**Finding the thickness of a film with (11-20) faces for a target electron affinity in ZnS (P6_3mc)**

We look for the thickness of a film with (11-20) faces at which ZnS (P6_3mc) has an electron affinity of 3.511 eV. A deviation of up to 0.020 eV is accepted. The calculations use PBEsol in VASP. We can run calculations at the following settings only: 3.8, 5.7, 7.6 and 9.5 Å.

The first setting tried is 5.7 Å. The calculation gives 3.450 eV.

This value is too low. One run does not show which way to go. A second run is therefore made at 7.6 Å. It gives 3.504 eV.

The result lies within the tolerance. The search took two runs in total.